# Finding the biaxial strain in the (0001) plane at which Na3P (P6_3/mmc) has a given band gap

Find the biaxial strain in the (0001) plane for which the band gap of Na3P (P6_3/mmc) equals 0.40 eV, within 0.01 eV. The calculations use PBEsol and run in GPAW. Calculations are available only at -2, -1, 0, +1 and +2 %.

The first setting is 0 %. The value there is 0.44 eV. The value is above the target. We do not yet know the direction. A second run at +1 % gives 0.41 eV. The result lies within the tolerance. We are done after two runs.